### Target minimum direct gap: a search among crystals of two elements

Candidates: 16 crystals of two elements. Wanted: a minimum direct gap of 3.623 eV, tolerance 0.400 eV. The minimum direct gap is computed candidate by candidate with GLLB-SC in GPAW. Before these calculations, the geometries were relaxed with HSE06. The mean atomic mass is already known for every candidate:

| candidate | structure | mean atomic mass (u) |
|---|---|---|
| BaSe | CsCl type | 108 |
| Ga2Se3 | Cc | 75 |
| InP | zinc blende | 73 |
| Li2O | Pnma | 10 |
| RuSi | P2_13 | 65 |
| GeS2 | I-42d | 46 |
| InP | wurtzite | 73 |
| GaN | zinc blende | 42 |
| BeO | P4_2/mnm | 13 |
| PbTe | rock salt | 167 |
| Ge3N4 | P6_3/m | 39 |
| SnS2 | I-42d | 61 |
| CaF2 | fluorite | 26 |
| Nb2O5 | C2/m | 38 |
| SiC | P3m1 | 20 |
| BaO | rock salt | 77 |

For crystals of two elements, earlier results link mean atomic mass and minimum direct gap. A higher mean atomic mass mostly means a smaller minimum direct gap. The next candidate is chosen on that basis.

The search starts with Nb2O5, which gives 5.267 eV. The value is too high, so the search moves to a higher mean atomic mass. SnS2 has 61 u, and its result is 3.762 eV. This is the crystal that was looked for. The search ends here.